On the pressure needed for a given band gap in Si2SnO6 (C2)

Calculations with GLLB-SC in GPAW 26.7.0 are used to find at which pressure the band gap of Si2SnO6 (C2) comes to 6.19 eV, within 0.09 eV. The crystal structures had been relaxed with LDA before these calculations. Runs could be performed at 0, 4, 8 and 16 GPa and at no other settings.

To begin with, a run at 0 GPa gives 6.55 eV.

With the first run placed at the extreme end of the range and its result too high, the search could only move in one direction. 8 GPa was therefore tried next, giving 5.98 eV.

The last two runs, joined by a straight line, point to about 5.1 GPa. The closest available setting, 4 GPa, gives 6.43 eV.

For the neighbouring settings 4 GPa and 8 GPa, the results fall on either side of 6.19 eV and both lie outside the tolerance. 8 GPa is the closer, with 5.98 eV. A straight line between the two results meets the target at about 6.1 GPa.